Which of 11 crystals of space group Cm has a band gap of 5.74 eV, within a tolerance of 0.20 eV? To answer this, the band gap is computed for each candidate in turn with r2SCAN+D3(BJ)-ATM in the unnamed plane-wave code. The calculations rest on crystal structures obtained beforehand by relaxation with PBE+D3(BJ).

For all candidates, the mean atomic mass is available beforehand and appears in the table that follows.

| candidate | mean atomic mass (u) |
|---|---|
| Mo3Se2S4 | 64 |
| MgSn3O4 | 56 |
| Hf3Se5S | 107 |
| As3PH16F4 | 14 |
| Mo4Te3Se2S3 | 85 |
| Hf4PtSe2S8 | 88 |
| HfSnSe2S2 | 87 |
| AsP3H16F4 | 11 |
| NbW2Se3S3 | 88 |
| TaNbWSe2S4 | 83 |
| ReMo3Te3Se2S3 | 93 |

Earlier results for crystals of space group Cm show that those with a higher mean atomic mass mostly have a smaller band gap, and this tendency guides the choice of candidates. For NbW2Se3S3, the first candidate, the band gap is found to be 0.00 eV. Since the value falls short of the target, the search turns to a crystal with a lower mean atomic mass, namely AsP3H16F4 (11 u). The result is 5.78 eV. At 5.78 eV, the value obtained for AsP3H16F4 meets the target, and the search concludes after two runs.